A screen of crystals of two elements for a given minimum direct gap

Which of 14 crystals of two elements has a minimum direct gap of 2.876 eV, within 0.200 eV? We calculate the minimum direct gap for one candidate at a time, with LDA in GPAW 26.7.0. We did not relax the structures again. They had been relaxed with PBEsol before. The table gives the known mean atomic mass of each candidate.

\begin{tabular}{lr}
\hline
candidate & mean atomic mass (u) \\
\hline
Al2Te3 (R3) & 87.35 \\
Mg3P2 (P-3m1) & 26.97 \\
PtI2 (P2\_1/c) & 149.63 \\
Al2Se3 (R-3c) & 58.18 \\
NaP3 (R-3m) & 28.98 \\
SrF2 (Pnma) & 41.87 \\
Si3N4 (Fd-3m) & 20.04 \\
SiC3 (P3m1) & 16.03 \\
ZrC (P6\_3mc) & 51.62 \\
LiO (Pnma) & 11.47 \\
AlSb (zinc blende) & 74.37 \\
P2O5 (Fdd2) & 20.28 \\
In2O3 (Pbcn) & 55.53 \\
MgF2 (rutile) & 20.77 \\
\hline
\end{tabular}

For crystals of two elements, earlier results link mean atomic mass and minimum direct gap. Where the mean atomic mass is higher, the minimum direct gap is mostly smaller. This helps us pick candidates. First we calculate Al2Se3. Its minimum direct gap is 1.222 eV. Too low. We need a lower mean atomic mass, so we take NaP3 (28.98 u). It gives 0.757 eV. The rule of thumb did not work for NaP3. Its result lies further from the target. The mean atomic mass is only part of the story. We go on. Since the last result was too low, a candidate with a lower mean atomic mass was taken. For LiO (11.47 u), 2.892 eV was obtained. So this is the crystal we were looking for.